Objective: identify which of 16 crystals that contain indium has a band gap of 3.8 eV, within 0.1 eV. The band gap is calculated for one candidate at a time with PBE in Quantum ESPRESSO 7.5. The geometries are those obtained from an earlier relaxation with PBEsol.

The mean atomic mass of each candidate is already known and is listed below.

| candidate | structure | mean atomic mass (u) |
|---|---|---|
| GaIn2As3 | Cc | 87.35 |
| AlInCd3O6 | R3m | 52.28 |
| In2SiGeO7 | Cm | 40.21 |
| La2GaInO6 | R3 | 55.84 |
| AlInAs2 | I-42d | 72.91 |
| InAu3 | Pmmn | 176.43 |
| ScInSi2O7 | C2 | 29.81 |
| LaInO3 | P3m1 | 60.35 |
| GaInO3 | P6_3/mmc | 46.51 |
| In2SbAs | P3m1 | 106.58 |
| Y4InN5 | R-3m | 54.05 |
| GaIn2P3 | Imm2 | 65.38 |
| Al3InN4 | R-3m | 31.47 |
| Sc5InN6 | P4/mmm | 35.30 |
| GaIn5N6 | P3m1 | 60.66 |
| GaIn2As3 | Imm2 | 87.35 |

Selection rule, valid for crystals that contain indium: a higher mean atomic mass mostly indicates a smaller band gap, according to earlier results.

Run 1, AlInCd3O6: 0.1 eV. Below target. Selecting a lower mean atomic mass: ScInSi2O7, mean atomic mass 29.81 u, result 3.7 eV. This is the crystal that was looked for. No further candidates are examined.